The aim is to identify which of 15 crystals of two elements has an effective hole mass of 0.971 mₑ, to within 0.070 mₑ. The effective hole mass is calculated with LDA in Quantum ESPRESSO, one candidate at a time. Earlier calculations provide the minimum direct gap for every candidate. These values are collected below.

| candidate | structure | minimum direct gap (eV) |
|---|---|---|
| CO2 | I-42d | 8.009 |
| TiO2 | Pbcn | 2.719 |
| Ta2O5 | Cmmm | 2.745 |
| ZnO | wurtzite | 0.805 |
| CdTe | zinc blende | 0.599 |
| Na2Se | antifluorite | 2.022 |
| GaP | R-3m | 1.145 |
| BeO | wurtzite | 8.070 |
| TiO2 | C2/m | 3.038 |
| SiS2 | CdI2 type | 1.859 |
| HfO2 | fluorite | 3.748 |
| BaS | rock salt | 1.988 |
| BaSe | rock salt | 1.909 |
| Si11Sn | C2 | 0.498 |
| ZnSe | zinc blende | 1.246 |

Earlier results for crystals of two elements show that those with a larger minimum direct gap mostly also have a larger effective hole mass. This tendency guides the choice of candidates here.

1. The search begins with Si11Sn, for which the calculation gives 0.214 mₑ.
2. The result is below the target, which points to a crystal with a larger minimum direct gap. For Na2Se, with a minimum direct gap of 2.022 eV, the value obtained is 0.692 mₑ.
3. A linear estimate from the last two results puts the target near a minimum direct gap of 2.912 eV. The closest remaining candidate is TiO2 (C2/m) (3.038 eV), which yields 3.759 mₑ.
4. To lower the result, a candidate with a smaller minimum direct gap is selected, namely TiO2 (Pbcn) (2.719 eV). It yields 1.440 mₑ.

The guiding rule, applied to the results gathered so far, confines the minimum direct gap of the wanted crystal to the range from 2.022 eV to 2.719 eV. No candidate that remains untried lies in that range, and the search accordingly concludes after four runs. Of the crystals examined, Na2Se came closest, with 0.692 mₑ.